Using PBE in VASP, we calculate the refractive index of 11 crystals of three elements one at a time until one comes to 2.308, within 0.060. We already have the minimum direct gap for each candidate from previous calculations:

```
candidate     structure  minimum direct gap (eV)
Hf2N2O           Cmc2_1                      3.4
Tl2BrCl          P4/mmm                      2.1
Ag2SiF6           Fm-3m                      2.7
Yb2SO            P4/mmm                      2.1
TiSiO4             Pmma                      3.3
Y3InN4             C2/m                      1.4
LiAgF2             P3m1                      1.8
Sr2BrN             R-3m                      2.0
Zr3HfO8           I-42m                      4.2
ZrPtGe     half-Heusler                      1.7
Al2SbP               Cm                      0.9
```

In earlier results for crystals of three elements, candidates with a larger minimum direct gap have mostly had a lower refractive index, which points the search in a useful direction.

The search begins with Y3InN4, which gives 3.041. The value exceeds the target, so we turn to a crystal with a larger minimum direct gap. For Tl2BrCl, at 2.1 eV, the result is 2.324. The search is therefore over: this crystal meets the requirement.